## Memo: thickness of a film with (111) faces needed to reach a target electron affinity for Na2S (antifluorite)

To find the thickness of a film with (111) faces that brings the electron affinity of Na2S (antifluorite) to 1.141 eV (within 0.002 eV), a series of PBE+D3 calculations was run in SIESTA 5.4.2. All geometries come from an earlier relaxation with r2SCAN. Runs are available only at 3.8, 7.5, 11.3 and 15.1 Å.

First, at 11.3 Å: 1.135 eV. The result falls short of the target, and a single run cannot tell which way to move. At 7.5 Å, the second run gives 1.115 eV. Going the other way, a run at 15.1 Å gives 1.140 eV. Since this is within tolerance, the search ends after three runs.